## Picking a crystal from crystals with the zinc-blende structure by its minimum direct gap

Which of 16 crystals with the zinc-blende structure has a minimum direct gap of 1.28 eV, within 0.30 eV? We calculate the minimum direct gap one candidate at a time with G0W0@PBEsol in VASP 6.6.1. All structures used here come from a prior relaxation with PBEsol.

Here are the candidates with their known mean atomic masses:

| candidate | mean atomic mass (u) |
|---|---|
| BSb | 66.3 |
| CuI | 95.2 |
| SnC | 65.4 |
| AlN | 20.5 |
| BP | 20.9 |
| CuCl | 49.5 |
| SiC | 20.0 |
| BaO | 76.7 |
| ZnTe | 96.5 |
| MgS | 28.2 |
| GeC | 42.3 |
| HfC | 95.3 |
| BN | 12.4 |
| KBr | 59.5 |
| TiC | 29.9 |
| GaP | 50.3 |

We choose candidates with one rule in mind: in earlier results for crystals with the zinc-blende structure, those with a higher mean atomic mass mostly had a smaller minimum direct gap.

For CuCl, the first crystal calculated, the minimum direct gap is 1.68 eV.

The value is above the target. A higher mean atomic mass is therefore sought, and GaP (50.3 u) is calculated next, giving 2.73 eV.

GaP does not follow the rule of thumb: its result lies further from the target. Other things besides the mean atomic mass matter, and the search continues. Since the value exceeds the target, a crystal with a higher mean atomic mass is chosen next. This is SnC, at 65.4 u, which gives 1.28 eV.

At 1.28 eV, the result for SnC meets the target of 1.28 eV. In total we needed three runs.